Tuning the in-plane stress of V6PdPt (Pm-3) through the biaxial strain in the (001) plane

The in-plane stress of V6PdPt (Pm-3) is to be brought to 4.09 GPa, within 0.50 GPa, by choice of the biaxial strain in the (001) plane. Runs at several settings are calculated with MACE-MPA-0 in MACE 0.3.16. Only the settings -1.5, -0.75, +0.75 and +1.5 % can be used for the runs.

The search is started at −0.75 %, where −2.43 GPa results.

Because more stretching needs more tensile stress, a value that is too low indicates on which side the next setting should lie. The setting +1.5 % was taken and yielded 4.18 GPa.

Since the tolerance is satisfied, the search stops at this point, after two runs.